At which biaxial strain in the (001) plane does the strain normal to the plane of AlAs (zinc blende) come to -0.65 %, within 0.20 %? I answered this with PBE+D3(BJ) calculations in GPAW. Runs can be done at -1.5, -0.75, +0.75 and +1.5 % and at no other setting.

The first run, at -1.5 %, gave 1.49 %. The value so far is too high. Since a crystal that is stretched in a plane usually gets thinner across it, I moved to -0.75 %, which gave 0.75 %.

A straight line through the last two runs reaches the target at about +0.67 %. The nearest setting available is +0.75 %, and it gave -0.77 %. Since this lies within the tolerance, no further runs were needed. The search took three runs in total.